We want to find the biaxial strain in the (110) plane at which Zn4CdS5 (I-4m2) has a band gap of 1.591 eV, to within 0.010 eV, using PBE in Quantum ESPRESSO. Only the settings 0, +1, +2 and +3 % are available for runs, so the search is limited to these.

Starting from 0 %, the result is 1.673 eV.

Since the extreme setting we began with gave a value that was too high, the search could only proceed in one direction. Running +2 % next gave 1.524 eV.

From a straight line through the previous two points, the target should lie at roughly +1.1 %. Running at the nearest setting, +1 %, gives 1.597 eV.

That is close enough to the target of 1.591 eV, and no further runs are needed.